Screening crystals that contain manganese for a target net spin moment per atom

r2SCAN+rVV10 calculations in VASP, one candidate at a time, are used to find which of 9 crystals that contain manganese reaches a net spin moment per atom of 0.8 μB within 0.1 μB. The underlying crystal structures were obtained by relaxation with PBEsol.

From earlier calculations, the candidates have the following densities of states near the Fermi level:

```
candidate	DOS within 0.2 eV of the Fermi level (states/eV per atom)
MnFeNi (I4mm)	0.73
MnZn2Au (P4/mmm)	0.49
MnFeCo2Ni4 (P-4m2)	0.66
K2LiMnF6 (Fm-3m)	0.45
MnRh (CsCl type)	0.82
MnFeNi3Pt3 (P-4m2)	0.46
Mn4AlPd2Bi (Cm)	0.62
MnFeNi3Pd3 (P-4m2)	0.51
MnFeCoNi (Pmm2)	0.73
```

For crystals that contain manganese, earlier results link a higher density of states near the Fermi level mostly to a larger net spin moment per atom. This guides the selection.

For MnRh, the first candidate, the net spin moment per atom is 2.1 μB.

To lower the result, the next candidate has a lower density of states near the Fermi level: MnFeNi3Pd3 at 0.51 states/eV per atom, yielding 1.3 μB.

The result exceeds the target. Next is K2LiMnF6, with a lower density of states near the Fermi level of 0.45 states/eV per atom, which yields 0.4 μB.

Linear estimation suggests a density of states near the Fermi level of about 0.48 states/eV per atom. Among those left, MnZn2Au (0.49 states/eV per atom) is closest, with a result of 0.8 μB.

This crystal is the one sought, and the search ends.